Using PBEsol in VASP, I look for the pressure at which the mean nearest-neighbour distance of ZrPtGe (half-Heusler) equals 2.6459 Å, within 0.0020 Å. You can choose among 0, 2, 4 and 6 GPa, since these are the settings at which runs can be done.

My first run, at 0 GPa, gives 2.6559 Å. The value so far is too high. Since pressure usually brings the atoms closer together, I know which side to search on, and I try 2 GPa next. It gives 2.6451 Å. This is within the tolerance of the target, so I stop here after two runs.